## Biaxial strain in the (0001) plane needed to reach a target in-plane stress in YAlO3 (R32)

Using PBEsol in GPAW, we determine at which biaxial strain in the (0001) plane the in-plane stress of YAlO3 (R32) comes to 3.019 GPa, within 0.700 GPa. The runs were limited to -2, -1, +1 and +2 %, and any answer has to be chosen from among these settings.

Run one is made at +2 %. It gives 6.688 GPa. The value so far is too high. Since more stretching needs more tensile stress, the next setting to try is +1 %, which gives 3.416 GPa. That result is close enough to the target of 3.019 GPa, and no further runs are needed.